## Determination of the biaxial strain in its plane at which Nb2SeS3 (single layer) attains a target mean nearest-neighbour distance

It was to be determined at which biaxial strain in its plane the mean nearest-neighbour distance of Nb2SeS3 (single layer) comes to 2.4595 Å within 0.0020 Å. Calculations were performed with tblite at the GFN1-xTB level. Calculations can be performed only at the following settings: 0, +1.2, +2.4 and +4.8 %.

At 0 %, a value of 2.4503 Å was obtained in the first run.
So far the result is too low. It is known that stretching a crystal usually moves its atoms apart. Accordingly, +1.2 % is chosen as the next setting, and 2.4595 Å is obtained.
The tolerance is met, and the search is concluded with two runs in total.